For Ru2Bi2O7 (Fd-3m), which biaxial strain in the (001) plane gives an in-plane stress of 3.38 GPa? A result within 0.30 GPa counts. We find out with LDA in VASP. Pick from -1, -0.5, +0.5 and +1 %. Those are the only settings we can run.

Our first setting is +0.5 %. It gives 1.89 GPa. The last value was too low. Since more stretching needs more tensile stress, the right move is toward +1 %. The result there is 3.55 GPa. That falls within the tolerance. We are done after two runs. To hit exactly 3.38 GPa, interpolation between the runs suggests about +0.949 %.